Which of 13 crystals of space group P4/mmm has an elastic constant C11 of 116.1 GPa, within 10.0 GPa? We calculate the elastic constant C11 for one candidate at a time, using MACE-MPA-0 in MACE.

Below is the volume per atom of each candidate. These numbers are from earlier calculations.

| candidate | volume per atom (Å³) |
|---|---|
| TiTaPb2O6 | 13.3 |
| Ti5Cu3 | 15.2 |
| HfNiGe5 | 18.0 |
| Ti5Ir3 | 15.1 |
| GaFe3Co4 | 11.8 |
| YPbPS | 24.8 |
| SrZrSeO2 | 19.5 |
| CaTiSeO2 | 16.0 |
| Tl2ICl | 41.1 |
| Sr2HfPbO6 | 14.9 |
| LiAu2N | 18.1 |
| Ba3ZnP2Se | 35.0 |
| BaLi4Se2I2 | 30.8 |

For crystals of space group P4/mmm, earlier results show that the volume per atom and the elastic constant C11 mostly move in opposite ways. So a larger volume per atom points to a lower elastic constant C11. I chose candidates with this in mind.

Our first candidate is Ba3ZnP2Se, with a calculated elastic constant C11 of 64.9 GPa.

The value is too low, so the next crystal needs a smaller volume per atom. We try YPbPS (24.8 Å³) and get 111.5 GPa.

This is within the tolerance. So this crystal is the one, found after two runs.